## Which of the films that contain tellurium meets a target surface energy

To find a surface energy of 0.378 J/m², within 0.020 J/m², among 11 films that contain tellurium, we evaluate the candidates one at a time with SevenNet-l3i5+D3(BJ) in SevenNet. For each candidate, earlier calculations already provide the mean nearest-neighbour distance. The following table summarises these values.

```json
[
  {"candidate": "Mg4TeSe3(010)", "crystal structure": "Cm", "film": "8.6 Å", "mean nearest-neighbour distance (Å)": 2.547},
  {"candidate": "BeCdHgTe3(11-20)", "crystal structure": "P3m1", "film": "8.9 Å", "mean nearest-neighbour distance (Å)": 2.597},
  {"candidate": "ZnCd3Te4(010)", "crystal structure": "Cm", "film": "11.3 Å", "mean nearest-neighbour distance (Å)": 2.726},
  {"candidate": "Mg5TeS4(100)", "crystal structure": "I-4m2", "film": "6.2 Å", "mean nearest-neighbour distance (Å)": 2.430},
  {"candidate": "CdTe(110)", "crystal structure": "zinc blende", "film": "7.0 Å", "mean nearest-neighbour distance (Å)": 2.804},
  {"candidate": "NbBiTe4(110)", "crystal structure": "Imma", "film": "11.4 Å", "mean nearest-neighbour distance (Å)": 2.781},
  {"candidate": "ZnCdTe2(11-20)", "crystal structure": "R3m", "film": "6.6 Å", "mean nearest-neighbour distance (Å)": 2.661},
  {"candidate": "MgTe(110)", "crystal structure": "zinc blende", "film": "16.1 Å", "mean nearest-neighbour distance (Å)": 2.746},
  {"candidate": "ReTeS(001)", "crystal structure": "F-43m", "film": "5.0 Å", "mean nearest-neighbour distance (Å)": 2.449},
  {"candidate": "Sb4Te3Se3(010)", "crystal structure": "C2/m", "film": "4.2 Å", "mean nearest-neighbour distance (Å)": 2.678},
  {"candidate": "BaLiTeF(100)", "crystal structure": "P4/nmm", "film": "6.7 Å", "mean nearest-neighbour distance (Å)": 2.597}
]
```

Among films that contain tellurium, a larger mean nearest-neighbour distance mostly goes with a lower surface energy, as earlier results show. The search uses this to pick candidates.

The first candidate is Sb4Te3Se3(010), and its surface energy is 0.354 J/m². The result falls short of the target. We turn to a crystal with a smaller mean nearest-neighbour distance, ZnCdTe2(11-20) with 2.661 Å, and obtain 0.383 J/m². This crystal is the one the search looks for, so the search ends.